Task: find the strain along [111] under uniaxial stress at which the volume per atom of Si (diamond) reaches 20.108 Å³, within 0.030 Å³. Calculations use PBEsol in ABINIT. Runs are possible at -1, 0, +1 and +2 % only.

We begin at 0 % and get 20.027 Å³. The value so far is too low. Since stretching a crystal usually gives it more volume, the next setting is +1 %. It gives 20.154 Å³. The target 20.108 Å³ sits between the results for 0 % and +1 %. These settings are neighbours, and no setting lies between them. Neither result is within the tolerance. Best result: 20.154 Å³, from +1 %. Estimated crossing point on a straight line: about +0.6 %.